Matching a target band gap within crystals of space group I4/mcm

Goal: among 8 crystals of space group I4/mcm, find one whose band gap is 1.80 eV, allowing 0.08 eV either way. We run G0W0@PBE in VASP for one candidate at a time. These calculations start from structures that had already been relaxed with r2SCAN.

Known mean atomic mass of the candidates:

| candidate | mean atomic mass (u) |
|---|---|
| InTlSe2 | 119 |
| GaTlTe2 | 132 |
| SrTiO3 | 37 |
| ScAlO3 | 24 |
| YTlSe2 | 113 |
| GaTlS2 | 85 |
| YTlTe2 | 137 |
| AlInO3 | 38 |

The choice is guided by a trend seen in earlier results for crystals of space group I4/mcm: the ones with a higher mean atomic mass mostly have a smaller band gap. First up is GaTlS2, with a band gap of 1.42 eV. Too low, so the next candidate should have a lower mean atomic mass. We take AlInO3 (38 u) and get 1.87 eV. So this crystal matches within the tolerance, and the search stops here.